We want to find, among 15 crystals of space group R-3m, one with a maximum atomic spin moment of 4.1 μB give or take 0.1 μB. Each candidate is calculated in turn using SIESTA 5.4.2 with LDA. Before these calculations, the crystal structures had been relaxed with PBE. From earlier calculations, the density of states near the Fermi level of every candidate is already known:

\begin{tabular}{lr}
\hline
candidate & DOS within 0.2 eV of the Fermi level (states/eV per atom) \\
\hline
Ni3Ir & 1.915 \\
CoMo & 1.262 \\
NiPd & 1.756 \\
Fe4Co3 & 1.367 \\
NiPt & 1.643 \\
Mn3Co2O5 & 0.959 \\
Ni3Sb & 1.621 \\
FePd & 0.962 \\
Ti4CrN5 & 0.460 \\
Mn3Fe2O5 & 0.705 \\
CoAg & 1.276 \\
V2GaAg4Si & 0.988 \\
Mn3Cu2O5 & 0.453 \\
FeNi & 0.930 \\
AlCo & 0.918 \\
\hline
\end{tabular}

Among crystals of space group R-3m, a higher density of states near the Fermi level has mostly gone with a smaller maximum atomic spin moment in earlier results, and the search uses this to choose candidates. Our first calculation is for CoMo, with a result of 0.2 μB. We need to go up, so we try Ti4CrN5, whose density of states near the Fermi level of 0.460 states/eV per atom is lower. The calculation gives 2.0 μB. Too low, so we pick a candidate with a lower density of states near the Fermi level. Mn3Cu2O5 has 0.453 states/eV per atom and gives 4.1 μB. This is the crystal we were looking for, and the search ends here.